Matching a target maximum zone-centre phonon frequency without LO shift within crystals of space group R3m

The task is to find, among 13 crystals of space group R3m, one with a maximum zone-centre phonon frequency without LO shift of 142 cm⁻¹ within 20 cm⁻¹. Each candidate is calculated in turn with PBE in GPAW. Known bulk moduli of the candidates, from earlier calculations, are listed below.

| candidate | bulk modulus (GPa) |
|---|---|
| TiSiC2 | 180.21 |
| GeSe | 36.49 |
| GeSnTeSe | 32.81 |
| In2AsP | 54.72 |
| GaBSbAs | 75.27 |
| Zn2TeS | 51.88 |
| Al2AsP | 74.61 |
| Sr2ClF3 | 38.10 |
| NaAgBrCl | 27.99 |
| Si6GeSn | 75.44 |
| KNbO3 | 99.05 |
| Li3GaIn | 34.56 |
| ScInN2 | 132.52 |

Guide for the choice: in earlier results for crystals of space group R3m, the maximum zone-centre phonon frequency without LO shift is mostly higher where the bulk modulus is higher.

Candidate one, Li3GaIn, has a maximum zone-centre phonon frequency without LO shift of 361 cm⁻¹. Above the target: a lower bulk modulus is needed, and NaAgBrCl, at 27.99 GPa, gives 156 cm⁻¹. Here the crystal meets the target of 142 cm⁻¹, and no further candidates need checking.